**A crystal with a specified electron affinity from among films that contain chlorine**

We sought which of 15 films that contain chlorine has an electron affinity of 5.08 eV, within 0.10 eV, calculating the electron affinity one candidate at a time with PBEsol in GPAW.

For each candidate, the table below gives the mean nearest-neighbour distance obtained in earlier calculations.

```
candidate,crystal structure,film,mean nearest-neighbour distance (Å)
CsTlCl2(001),–,"14 Å, Tl at the surface",3.109
PbClF(100),P4/nmm,10.2 Å,2.582
CuAgBrCl(11-20),P3m1,7.9 Å,2.355
RbGeCl3(100),P2_1/m,16.4 Å,2.519
Rb2CdCl4(100),I4/mmm,7.8 Å,2.745
SiGe2Cl(001),–,"10 Å, H-capped, Cl at the surface",2.259
LiAgCl2(110),P4/mmm,5.3 Å,2.537
Li3ICl2(110),I4/mmm,13.7 Å,2.522
BaCl2(001),Pnma,4.7 Å,3.011
Tl2BrCl(11-20),R-3m,6.8 Å,3.110
CsCl(001),–,"14 Å, Cs at the surface",3.409
NaCl(001),rock salt,14.0 Å,2.778
Cs2SnCl6(110),Fm-3m,11.0 Å,2.692
LiInAsCl(11-20),R3m,6.3 Å,2.463
Cs2Ga2Br3Cl3(110),Fmm2,15.0 Å,2.698
```

For films that contain chlorine, earlier results indicate that the electron affinity is mostly smaller where the mean nearest-neighbour distance is larger. We use this to guide the choice.

The search starts with Cs2Ga2Br3Cl3(110), which yields an electron affinity of 4.55 eV. Being too low, this led us to a candidate with a smaller mean nearest-neighbour distance, namely LiAgCl2(110) (2.537 Å), for which the calculation gives 3.77 eV. This result for LiAgCl2(110) goes against the rule of thumb, moving away from the target, and so the mean nearest-neighbour distance cannot be all that matters. With the result below the target, we turned to SiGe2Cl(001), whose mean nearest-neighbour distance of 2.259 Å is smaller, and found 5.13 eV. This crystal is therefore the one that was looked for, and the search ends after three runs.